## Which biaxial strain in the (001) plane gives MgCu2O3 (Pmmn) the wanted strain normal to the plane

The target is a strain normal to the plane of 3.73 % for MgCu2O3 (Pmmn), with a tolerance of 0.30 %. The setting varied is biaxial strain in the (001) plane. Each run is a CHGNet 0.3.0 calculation in the chgnet package. Runs are available only at -3, -1.5, +1.5 and +3 %.

Starting at +1.5 % gives a value of -1.39 %. The value so far is too low. It is known that a crystal that is stretched in a plane usually gets thinner across it. The next setting is therefore -1.5 %. It gives 1.73 %. The next setting comes from a straight line through the last two runs, which gives about -3.4 %. The nearest available choice is -3 %. The run there gives 3.92 %. This is within the tolerance of the target. The search ends.